Which of 13 crystals that contain sodium has a band gap of 4.90 eV, within 0.30 eV? The band gap is calculated for one candidate at a time. The calculations use PBE+D4 in CP2K. Before these calculations, the structures were relaxed. The method for that step was PBEsol.

Each candidate comes with a known mean atomic mass. The values are listed here.

```json
[
  {"candidate": "NaAuCl2", "structure": "Amm2", "mean atomic mass (u)": 72.72},
  {"candidate": "NaCuH2O2", "structure": "Pm", "mean atomic mass (u)": 20.09},
  {"candidate": "Na3As2PI2", "structure": "Fmm2", "mean atomic mass (u)": 62.95},
  {"candidate": "Na2Cu3AgCl6", "structure": "P31m", "mean atomic mass (u)": 46.43},
  {"candidate": "NaLi2F3", "structure": "P2_1/m", "mean atomic mass (u)": 15.64},
  {"candidate": "Na3As2PCl2", "structure": "Fmm2", "mean atomic mass (u)": 40.09},
  {"candidate": "Na3LiF4", "structure": "Pm-3m", "mean atomic mass (u)": 18.99},
  {"candidate": "NaCuCl2", "structure": "Amm2", "mean atomic mass (u)": 39.36},
  {"candidate": "NaAgH2O2", "structure": "Pm", "mean atomic mass (u)": 27.48},
  {"candidate": "NaAuH2O2", "structure": "Pm", "mean atomic mass (u)": 42.33},
  {"candidate": "NaAgCl2", "structure": "Amm2", "mean atomic mass (u)": 50.44},
  {"candidate": "NaLiSe2", "structure": "P6_3/mmc", "mean atomic mass (u)": 46.97},
  {"candidate": "NaLi2F3", "structure": "P2/m", "mean atomic mass (u)": 15.64}
]
```

Among crystals that contain sodium, a higher mean atomic mass mostly goes with a smaller band gap. Earlier results show this. We use it to pick the next candidate.

1. The search begins with NaLiSe2. The band gap is 0.33 eV.
2. Too low. The next candidate needs a lower mean atomic mass. That is NaCuH2O2, at 20.09 u. Its result is 0.64 eV.
3. That is too low. So the next crystal should have a lower mean atomic mass. The choice is NaLi2F3 (P2_1/m), with a mean atomic mass of 15.64 u. It gives 7.53 eV.
4. A straight line through the last two results puts the target at a mean atomic mass of about 17.34 u. Among the crystals left, Na3LiF4 comes nearest, at 18.99 u. It gives 6.66 eV.

In all, four runs were made. None of them gave the wanted crystal. By the rule that guided the search, its mean atomic mass should be between 18.99 u and 20.09 u. No untried candidate has a mean atomic mass in that range. The closest value, 6.66 eV, was found for Na3LiF4.